A target transverse speed of sound among crystals of space group R3m

Which of 11 crystals of space group R3m has a transverse speed of sound of 2.6 km/s, within 0.1 km/s? The transverse speed of sound is calculated with PET-OMat-S in UPET for one candidate at a time. The table below summarises the mean nearest-neighbour distance of the candidates, known from earlier calculations.

| candidate | mean nearest-neighbour distance (Å) |
|---|---|
| ZnBe3Se3S | 2.2213 |
| AlGa3InAs5 | 2.5017 |
| TiNbSiC | 2.2940 |
| Al4InSb5 | 2.7102 |
| Cu4SeC4S3N4 | 1.4873 |
| AlHgSbSe | 2.5747 |
| TiNbPC | 2.2888 |
| AlIn3BiAs3 | 2.6692 |
| AlFe4Pd2Bi | 2.5413 |
| Sn4Se3S5 | 2.6389 |
| Cd4HgSe4S | 2.6554 |

The choice is guided by earlier results for crystals of space group R3m: in these, a larger mean nearest-neighbour distance mostly comes with a lower transverse speed of sound.

To begin with, Sn4Se3S5 is calculated and yields 2.3 km/s. With the result below the target, AlGa3InAs5 is chosen for its smaller mean nearest-neighbour distance of 2.5017 Å. It gives 2.7 km/s. The crystal thus meets the target within the tolerance, and the search ended.